Screening crystals that contain oxygen by refractive index

Among 10 crystals that contain oxygen, we look for a refractive index of 1.95, with a tolerance of 0.03. The refractive index is calculated with r2SCAN+D4 in the unnamed code, one crystal after another. The minimum direct gap of each candidate is known from previous calculations and is given in the table.

```
candidate  structure  minimum direct gap (eV)
Ga4CN2O        I-42m                    2.143
MgO         wurtzite                    4.249
ZnO2            Pa-3                    3.042
AlAgO2          R-3m                    3.377
Ca2MgO3        P-3m1                    5.234
Ca2SiO4       I4/mmm                    5.721
SrBiIO2         Cmcm                    3.775
MgSiO3          Cmcm                    6.123
SrZn2O3         Immm                    2.565
KClO3         P2_1/m                    5.934
```

For crystals that contain oxygen, earlier results suggest that as the minimum direct gap rises, the refractive index tends to fall. That helps in choosing which candidate to try.

1. First we calculate Ca2MgO3 and obtain 1.86.
2. This is too low, so we go to a crystal with a smaller minimum direct gap: MgO, whose minimum direct gap is 4.249 eV. It gives 1.68.
3. This goes against the rule of thumb, since MgO moved away from the target. The minimum direct gap is clearly not the only factor, and the search goes on. We need a higher value, so we choose SrZn2O3 with its smaller minimum direct gap of 2.565 eV. It gives 2.03.
4. A straight line through the last two results puts the target at a minimum direct gap of about 2.950 eV. Of the crystals left, ZnO2 comes nearest, at 3.042 eV, and gives 1.95.

This crystal is the one we were looking for.